**Setting the density of MnI2 (C2/m): a search over strain along [010] under uniaxial stress**

Target: a density of 5.211 g/cm³ for MnI2 (C2/m), within 0.004 g/cm³. Variable: strain along [010] under uniaxial stress. Method: rev-vdW-DF2 in VASP. Runs are available only at -1.6, -0.8, 0, +0.8 and +1.6 %.

First run, at 0 %: 5.233 g/cm³. Current result: too high. Because stretching a crystal usually lowers its density, the search moves to +1.6 %. Result: 5.194 g/cm³. From a straight line through the two latest results, the target is expected near +0.90 %. At +0.8 %, the nearest setting available, the result is 5.213 g/cm³. The target was 5.211 g/cm³. This result is within tolerance, and the search stops here.